Task: find the strain along [1-100] under uniaxial stress at which the mean nearest-neighbour distance of BaSi2 (CdI2 type) reaches 2.6679 Å, within 0.0010 Å. We answer this with PBEsol calculations in VASP. Pick the setting from this list: -3, -2, -1 and 0 %. Other values cannot be run.

We start at 0 %. The result is 2.6958 Å. With -1 % we get 2.6855 Å. We chose this setting because the last value was too high and stretching a crystal usually moves its atoms apart. We draw a straight line through the last two results. It meets the target at about -2.7 %. We run at -3 %, the closest setting we have, and get 2.6673 Å. This lies within the tolerance. The search took three runs.

Here are all the runs, listed in the order in which they were done.

| strain (%) | mean nearest-neighbour distance (Å) |
|---|---|
| 0 | 2.6958 |
| -1 | 2.6855 |
| -3 | 2.6673 |